Here the search is over 13 crystals with the cubic perovskite structure for a maximum zone-centre phonon frequency without LO shift of 607.2 cm⁻¹, allowing 20.0 cm⁻¹. The calculations are done one at a time with r2SCAN in VASP 6.6.1.

From earlier calculations, the bulk modulus of each candidate is already known:

| candidate | bulk modulus (GPa) |
|---|---|
| SrHfO3 | 180 |
| CsHgCl3 | 34 |
| CaWO3 | 216 |
| CsSnCl3 | 26 |
| CsPbCl3 | 25 |
| RbPbBr3 | 22 |
| KNiF3 | 92 |
| CsGeI3 | 20 |
| BaWO3 | 206 |
| SnSiO3 | 229 |
| BaMoO3 | 194 |
| CsGeCl3 | 31 |
| CsCaF3 | 56 |

For crystals with the cubic perovskite structure, earlier results show that those with a higher bulk modulus mostly have a higher maximum zone-centre phonon frequency without LO shift. That helps decide which candidate to try next. The first candidate, CaWO3, gives 710.5 cm⁻¹. That is too high, so the next candidate should have a lower bulk modulus: SrHfO3, with 180 GPa. It gives 594.8 cm⁻¹. That is within tolerance, so this crystal is the answer to the search.